I want the band gap of SiO2 (Fd-3m) to come to 7.23 eV, within 0.03 eV, and I search for the pressure that achieves this with rev-vdW-DF2 calculations in CP2K 2026.2. You can choose among 0, 1.5, 3 and 4.5 GPa, since these are the settings at which runs can be done.

At 0 GPa, the first result is 6.71 eV. My first run already used a setting at one end of the range, and its value came out too low. That leaves only settings on one side, so I try 3 GPa next. It gives 7.05 eV. By a straight line through the two most recent points, the target lies at about 4.6 GPa. At 4.5 GPa, the closest setting I can use, I get 7.22 eV. The result lies within the tolerance, so I am done after three runs.